Calculations with RPBE in SIESTA 5.4.2 are used, one candidate at a time, to find which of 9 crystals of space group Pmmm reaches a density of states near the Fermi level of 0.526 states/eV per atom, allowing 0.030 states/eV per atom.

The table below lists the mean nearest-neighbour distance for each candidate, taken from earlier calculations.

```
candidate  mean nearest-neighbour distance (Å)
Cd3CS                                   2.4039
Cd3TeC                                  2.4801
TaCoIrRu                                2.7075
MoSnO4F2                                1.9361
ZrTiSi2                                 2.7211
ZrMoO4F2                                1.9426
NbCoIrRu                                2.7062
ZrTaSi2                                 2.6789
Cd3SeC                                  2.4334
```

Earlier results for crystals of space group Pmmm show that those with a larger mean nearest-neighbour distance mostly have a higher density of states near the Fermi level, and this guides the choice of candidates.

First to be calculated is NbCoIrRu, which comes out at 0.887 states/eV per atom. As the result is too high, the search moves to a smaller mean nearest-neighbour distance and takes Cd3SeC (2.4334 Å), which comes out at 0.146 states/eV per atom. A linear estimate through the previous two points places the target at a mean nearest-neighbour distance near 2.5733 Å. Of the untried candidates, Cd3TeC with 2.4801 Å lies closest and comes out at 0.267 states/eV per atom. The value is too low, which points to a larger mean nearest-neighbour distance. The next choice, ZrTaSi2 at 2.6789 Å, yields 0.523 states/eV per atom. The value is close enough to the target of 0.526 states/eV per atom, so the search ends with this crystal.